The task is to locate the biaxial strain in the (10-10) plane for which the volume per atom of Al2SbAs (P3m1) equals 25.633 Å³, with a tolerance of 0.060 Å³. All runs use PBEsol in VASP 6.6.1. Calculations are available only at -3.6, -2.4, -1.2 and 0 %, so the question can be answered only for these settings.

Starting at 0 %, the calculation returns 26.014 Å³. Given that stretching a crystal usually gives it more volume, and that the present value is too high, the setting -2.4 % follows. Its result is 25.208 Å³. From a straight line through the latest two points, the target is expected at about -1.1 %. The next run therefore uses -1.2 %, the closest available setting, and yields 25.606 Å³. In total three runs were needed, as this result falls within the tolerance.